Using VASP with LDA, runs for CdMoTeO6 (single layer) at different values of biaxial strain in its plane are made until the band gap comes within 0.004 eV of 3.215 eV. Of all possible settings, only 0, +0.5, +1 and +1.5 % can be used in a run.

The search starts at +1.5 %, which gives 3.272 eV. With the starting run at the edge of the range and its value too high, all remaining candidates lie on one side. Result for +1 %: 3.244 eV.

From the last two runs, a linear estimate gives roughly +0.48 %. The closest setting that can be run is +0.5 %, and it yields 3.214 eV. That is within tolerance, so the search stops here.